Using PBEsol in VASP, we searched among 13 crystals of four elements for one whose formation energy is −1.525 eV/atom, allowing a deviation of 0.100 eV/atom, and calculated the candidates one by one.

For each candidate we already had the mean atomic mass, as shown in the following table.

| candidate | structure | mean atomic mass (u) |
|---|---|---|
| Co4Ni4Si5Ge3 | Pm | 51.80 |
| Mg6Te3Se2S | Pm | 59.89 |
| BaNiPdAs2 | P2_1/m | 90.46 |
| TiV2CN2 | P-6m2 | 31.63 |
| HfSnPb2S6 | Amm2 | 90.40 |
| BaSr2Hf3O9 | P4/mmm | 66.14 |
| Sr2YInSe5 | Cmc2_1 | 85.98 |
| Mg3ZnS3O | Amm2 | 31.31 |
| CaZr2PbO6 | Cmmm | 52.57 |
| GeBi2Te2Se2 | Imm2 | 129.10 |
| In6Sb2AsP3 | P31m | 91.69 |
| RbYMg4As4 | P2/m | 57.13 |
| Li3VCo2O6 | C2/m | 23.80 |

Earlier results for crystals of four elements show that those with a higher mean atomic mass mostly also have a higher formation energy, and this was used to guide the choice of candidates.

A first calculation, for Li3VCo2O6, yielded a formation energy of −1.827 eV/atom.

As that fell short of the target, TiV2CN2 followed, a crystal with a higher mean atomic mass (31.63 u), and it gave −1.044 eV/atom.

From a linear estimate based on the last two results we expected the target near a mean atomic mass of 26.82 u, so we took Mg3ZnS3O, the closest remaining candidate at 31.31 u, and obtained −1.506 eV/atom.

This is the crystal that was sought, so the search ended here after three runs.